The task is to identify which of 14 crystals that contain barium has a mean nearest-neighbour distance of 2.49 Å, within 0.02 Å. The mean nearest-neighbour distance is calculated with WC in SIESTA, one candidate at a time. For all candidates, the mean atomic mass is available in advance, as shown below.

```
candidate           mean atomic mass (u)
BaCuTeF (P4/nmm)                   86.87
BaPbBr6 (R-3m)                    102.99
BaZr2PbO6 (P4/mmm)                 62.30
BaNaSi4 (P2/m)                     45.44
BaMoSe4 (I4_1/a)                   91.53
BaSrZr2O6 (Amm2)                   50.34
BaO (rock salt)                    76.66
BaCuSeF (P4/nmm)                   74.71
BaCuSF (P4/nmm)                    62.98
Ba2ZrTiO6 (Pmm2)                   50.97
Ba2SrCaO8 (Immm)                   44.20
BaPbCl6 (R-3m)                     69.65
Ba2NbFeO6 (P4/mmm)                 51.94
BaCa2PbO (P4/mmm)                  88.14
```

Earlier results for crystals that contain barium show that those with a higher mean atomic mass mostly have a larger mean nearest-neighbour distance. This guides the choice of candidates.

BaCuTeF is calculated first. Its mean nearest-neighbour distance is 2.64 Å.

The value is above the target. A lower mean atomic mass is therefore sought, and BaO (76.66 u) is calculated next, giving 2.76 Å.

Contrary to expectation, the result for BaO moves away from the target. Since the mean atomic mass does not account for everything, the search is continued. Since the result is too high, the search moves to a lower mean atomic mass. The candidate BaZr2PbO6, whose mean atomic mass is 62.30 u, gives 2.25 Å.

A linear estimate from the last two results places the target near a mean atomic mass of 69.06 u. The nearest remaining candidate is BaPbCl6, with 69.65 u, which yields 2.69 Å.

The last two results, joined by a straight line, point to a mean atomic mass of about 66.31 u. Calculation for the nearest remaining candidate, BaCuSF with 62.98 u, returns 2.50 Å.

Accordingly, this is the crystal sought, and the search is concluded.